**Finding the share of Hf replaced by Ti at which ZrHf3O8 (Amm2) reaches a target density**

The task is set for ZrHf3O8 (Amm2). At which share of Hf replaced by Ti does its density come to 4.563 g/cm³, within 0.200 g/cm³? Calculations with PET-MAD-S 1.6 in UPET 0.3.1 are used to answer this. Only the settings 0, 33.3, 66.7 and 100 % are available for runs.

A first run at 66.7 % gives 6.461 g/cm³. Too high a value is obtained. One run does not show the direction. A second run is therefore made at 33.3 %, with 7.916 g/cm³. The direction was wrong. A run on the other side, at 100 %, gives 4.519 g/cm³. The target of 4.563 g/cm³ is therefore reached within the tolerance. The search stops here.